Here we search 8 crystals that contain tantalum for a Grüneisen parameter of 2.32, allowing 0.03 either way. Every calculation is an r2SCAN run in VASP 6.6.1, made for one candidate before moving on. Earlier calculations have provided the bulk modulus for every candidate. These are collected in the following table.

| candidate | structure | bulk modulus (GPa) |
|---|---|---|
| TaPt | Pmma | 265.04 |
| TaPd | P4/mmm | 223.11 |
| TaMo | Cmmm | 236.62 |
| TaRh | P4/mmm | 256.48 |
| TaPt | P4/mmm | 267.62 |
| TaAl | Cmmm | 167.51 |
| TaW | Fd-3m | 259.51 |
| TaPtSi | Pnma | 240.40 |

Previous results for crystals that contain tantalum suggest that a higher bulk modulus generally accompanies a larger Grüneisen parameter. The choice of candidate is guided by this.

The search opens with TaRh, which gives 2.41. Since the value is too high, we choose TaMo, with a lower bulk modulus of 236.62 GPa, and obtain 1.65. The target has not been reached, and so the next choice is TaPtSi, with a higher bulk modulus (240.40 GPa). This gives 2.34. That matches the target of 2.32, so this crystal is the one sought.